### On the strain along [100] under uniaxial stress at which MgZnO2 (C2/m) attains a set density

Sought: the strain along [100] under uniaxial stress at which the density of MgZnO2 (C2/m) reaches 5.163 g/cm³, within 0.006 g/cm³. This is answered by calculations with MACE-MPA-0 in MACE. No settings other than -3.6, -2.4, -1.2 and 0 % are available for runs.

At 0 %, the first result is 5.089 g/cm³. So far the result is too low. It is known that stretching a crystal usually lowers its density. The next setting was therefore -2.4 %, which gave 5.150 g/cm³. The last change moved toward the target without reaching it. At -3.6 %, further along, 5.180 g/cm³ is obtained. The results of -3.6 % and -2.4 %, two neighbouring settings, lie on either side of 5.163 g/cm³. Neither is within the tolerance, so no setting is found. The nearer result is that of -2.4 %, 5.150 g/cm³. Interpolating linearly gives an estimate of about -2.9 %.